# Searching among crystals of space group P3m1 for a chosen band gap

The aim is to find which of 15 crystals of space group P3m1 has a band gap of 3.8 eV, within 0.1 eV. The band gap is calculated with revPBE in SIESTA, one candidate at a time. Structural relaxation was carried out in advance with PBEsol, and the values were calculated for those structures. The following table lists the candidates together with their known mean atomic mass.

```json
[
  {"candidate": "In2SbP", "mean atomic mass (u)": 95.6},
  {"candidate": "NaAgB2H8", "mean atomic mass (u)": 13.4},
  {"candidate": "RhRu", "mean atomic mass (u)": 102.0},
  {"candidate": "B2PN", "mean atomic mass (u)": 16.7},
  {"candidate": "Al3CoAg", "mean atomic mass (u)": 49.5},
  {"candidate": "TiAl3Co", "mean atomic mass (u)": 37.5},
  {"candidate": "Cd3TeSeS", "mean atomic mass (u)": 96.0},
  {"candidate": "YScInN3", "mean atomic mass (u)": 48.5},
  {"candidate": "Si3Ge4Pb", "mean atomic mass (u)": 72.7},
  {"candidate": "Zn2Cd2Te2SeS", "mean atomic mass (u)": 90.2},
  {"candidate": "KAgB2H8", "mean atomic mass (u)": 14.7},
  {"candidate": "Al3InN4", "mean atomic mass (u)": 31.5},
  {"candidate": "KLaZnH6", "mean atomic mass (u)": 27.7},
  {"candidate": "Ga2SbP", "mean atomic mass (u)": 73.0},
  {"candidate": "MoSi3C4", "mean atomic mass (u)": 28.5}
]
```

In earlier results for crystals of space group P3m1, candidates with a higher mean atomic mass have mostly had a smaller band gap. This is used here to narrow the choice. Starting with Si3Ge4Pb, we obtain 0.0 eV. The value is below the target. The next candidate therefore has a lower mean atomic mass: KAgB2H8, at 14.7 u, gives 3.6 eV. To raise the value toward the target, we move to a lower mean atomic mass with NaAgB2H8, whose mean atomic mass is 13.4 u. Its result is 3.8 eV. The result falls within the tolerance, so this crystal is the one sought, found after three runs.